We look for the biaxial strain in the (0001) plane that brings the in-plane stress of BN (P6_3/mmc) to −18.66 GPa. A deviation of 2.00 GPa is allowed. The method is LDA, in CP2K 2026.2. The choice of setting is limited to -1.5, -0.75, +0.75 and +1.5 %.

Start at +1.5 %. The result is 15.47 GPa. At this point the value is too high. The next setting follows from a known fact: more stretching needs more tensile stress. So we take −0.75 %. This gives −8.64 GPa. The last two runs give a straight line. It reaches the target at about −1.69 %. We run at −1.5 %, the nearest setting, and get −17.94 GPa. This meets the target −18.66 GPa. No further runs are needed.

The table gives every run from above, in the order of calculation.

| strain (%) | in-plane stress (GPa) |
|---|---|
| 1.5 | 15.47 |
| −0.75 | −8.64 |
| −1.5 | −17.94 |